### A screen of crystals of space group Pnma by maximum zone-centre phonon frequency without LO shift

To find a crystal with a maximum zone-centre phonon frequency without LO shift of 413.42 cm⁻¹, within 10.00 cm⁻¹, candidates from a set of 11 crystals of space group Pnma are calculated one by one. The calculations use PET-OMat-S in UPET.

The table below lists the bulk modulus of each candidate, taken from earlier calculations.

| candidate | bulk modulus (GPa) |
|---|---|
| NiReP | 253.34 |
| AgBiS | 33.00 |
| CoPdAs | 164.54 |
| BaHfTe3 | 41.86 |
| NiAgP | 125.46 |
| NiGe | 132.97 |
| ThNi | 85.47 |
| PtSi | 176.56 |
| ZnAsS | 41.54 |
| LiNiP | 104.08 |
| CoReP | 271.57 |

Within crystals of space group Pnma, previous results show a link between the two properties: a higher bulk modulus mostly means a higher maximum zone-centre phonon frequency without LO shift. The next candidate is chosen with this in mind.

The search begins with CoPdAs, which gives 288.73 cm⁻¹.

To bring the result up, the search picks a crystal with a higher bulk modulus: CoReP (271.57 GPa). It gives 469.23 cm⁻¹.

A linear estimate from the last two results places the target near a bulk modulus of 238.48 GPa. The closest remaining candidate is NiReP, at 253.34 GPa. It gives 432.23 cm⁻¹.

The last result is too high, so a crystal with a lower bulk modulus is next: PtSi, whose bulk modulus is 176.56 GPa. It gives 407.47 cm⁻¹.

With this result the search is complete. It took four runs in total.